Calculations with rev-vdW-DF2 in VASP were used to find the biaxial strain in the (0001) plane at which MoTe2 (P6_3/mmc) has a mean nearest-neighbour distance of 2.7376 Å, within 0.0020 Å. No runs can be made at settings other than -3, -1.5, 0, +1.5 and +3 %.

The first run, at −1.5 %, gave 2.7221 Å. It is known that stretching a crystal usually moves its atoms apart. With the current value too low, the search was therefore moved to 0 %, where 2.7313 Å was found. A linear estimate from the last two runs puts the target at about +1.0 %, so the nearest setting available, +1.5 %, was used next. It gave 2.7416 Å. No setting was found that meets the tolerance. The target of 2.7376 Å lies between the results for the neighbouring settings 0 % and +1.5 %, but neither is close enough. The closest is +1.5 %, with 2.7416 Å. A straight line between the two results reaches the target at about +0.9 %.

The table below gives every run mentioned above, in the sequence in which it was carried out.

<table>
<tr><th>strain (%)</th><th>mean nearest-neighbour distance (Å)</th></tr>
<tr><td>−1.5</td><td>2.7221</td></tr>
<tr><td>0</td><td>2.7313</td></tr>
<tr><td>1.5</td><td>2.7416</td></tr>
</table>